# Searching crystals that contain niobium for a target formation energy

Using PBEsol in the unnamed code, we go through 10 crystals that contain niobium one by one, looking for a formation energy of −1.59 eV/atom within 0.07 eV/atom. We already have the mean nearest-neighbour distance for all candidates from earlier calculations. Here they are:

```
candidate	structure	mean nearest-neighbour distance (Å)
MgNb2S4	Pnnm	2.47
ZrTa8Nb	P-1	2.83
NbCu2	Immm	2.60
Sc2NbSbO8	Cm	1.94
TiNb2C	P6_3/mmc	2.37
TiNbN2	P-3m1	2.14
NbRuMo2	P4/mmm	2.71
ZrHfNb2N4	P3m1	2.20
NbMo2	P-3m1	2.74
TiNbSiGe	Cmm2	2.56
```

To pick the next candidate, it helps that in earlier results for crystals that contain niobium, those with a larger mean nearest-neighbour distance mostly had a higher formation energy.

The search begins with NbMo2. Its formation energy is −0.09 eV/atom. The value lies above the target, and TiNb2C, whose mean nearest-neighbour distance of 2.37 Å is smaller, is tried next. The result is −0.31 eV/atom. The result is too high, so the next mean nearest-neighbour distance should be smaller. Sc2NbSbO8 has 1.94 Å. It gives −2.73 eV/atom. The linear estimate from the last two results is a mean nearest-neighbour distance of about 2.14 Å. We take TiNbN2, at 2.14 Å the nearest one left, and get −1.58 eV/atom. This is the crystal we were looking for, so the search stops here.